**Biaxial strain in the (0001) plane as a handle on the minimum direct gap of Mo2Se3S (P-3m1)**

I looked for the biaxial strain in the (0001) plane that brings the minimum direct gap of Mo2Se3S (P-3m1) to 1.51 eV, within 0.02 eV, using PBE+D3(BJ) in VASP 6.6.1. Keep in mind that runs are only possible at -1.5, -0.75, 0, +0.75 and +1.5 %, so the answer has to be one of those settings.

The first run, at 0 %, gives 1.44 eV.

That's too low, and from one run there's no telling which way to go, so the second run is at +1.5 %. It gives 1.29 eV.

A straight line through the last two runs hits the target at about -0.70 %. The nearest setting available is -0.75 %, which gives 1.52 eV.

Good enough, as it's inside the tolerance, and the search ends there.